Which of 8 crystals of space group Amm2 has a mean nearest-neighbour distance of 2.59 Å, within 0.02 Å? We calculate the mean nearest-neighbour distance for one candidate at a time with PBE in GPAW. Each candidate's mean atomic mass is already known. It is listed below.

```
candidate   mean atomic mass (u)
TaNbV2O10                     38
Ba8Bi2AsP                    135
TiAl4W                        57
Al4SbP3                       40
Zr3Ta3Sn4                    129
In4SbAs3                     101
Zr3Ru2WSi3                    83
Cu5AgPb2                     105
```

The choice follows a trend seen in earlier results for crystals of space group Amm2. When the mean atomic mass is higher, the mean nearest-neighbour distance is mostly larger too.

1. Candidate 1 is Zr3Ta3Sn4, with a result of 2.85 Å.
2. Too high. We pick a candidate with a lower mean atomic mass, Cu5AgPb2 (105 u). The result is 2.66 Å.
3. A straight line through the last two results puts the target at a mean atomic mass of about 96 u. Among those left, In4SbAs3 comes nearest (101 u). It gives 2.70 Å.
4. The result for In4SbAs3 moved away from the target, against the rule of thumb. So mean atomic mass is not all that counts. The search goes on. Since the value is above the target, a crystal with a lower mean atomic mass is chosen next. This is Zr3Ru2WSi3, at 83 u, and it gives 2.59 Å.

This is the one that was looked for. The search stops after four runs.